# Tuning the density of ZnO (wurtzite) by strain along [0001] under uniaxial stress

The target is a density of 5.69 g/cm³ for ZnO (wurtzite), within 0.01 g/cm³. We calculate with PBEsol in GPAW to locate the strain along [0001] under uniaxial stress that gives it. Runs are available at -1.5, 0, +1.5 and +3 % and at no other setting.

At 0 %, the first calculation yields 5.73 g/cm³. It is known that stretching a crystal usually lowers its density. As the present result is too high, the search continues with +1.5 % and finds 5.70 g/cm³. That meets the target of 5.69 g/cm³ within the tolerance, and the search stops after two runs.